This page records a search for the pressure that brings the lattice parameter a of LaAlO3 (cubic perovskite) to 3.7638 Å (tolerance 0.0030 Å), using PBE as implemented in Quantum ESPRESSO. Results can be obtained at 0, 3, 6, 9 and 12 GPa, but not at intermediate or further settings.

Starting at 3 GPa, the calculation returns 3.7976 Å.

So far the value is too high. It is known that pressure usually shortens the lattice parameters. The search therefore continues with 6 GPa, and the result is 3.7797 Å.

According to a straight line through the last two values, the target should be met at roughly 8.7 GPa. The run at 9 GPa, the nearest setting available, gives 3.7628 Å.

As this lies within the tolerance around the target value, 3.7638 Å, the search stops here after three runs.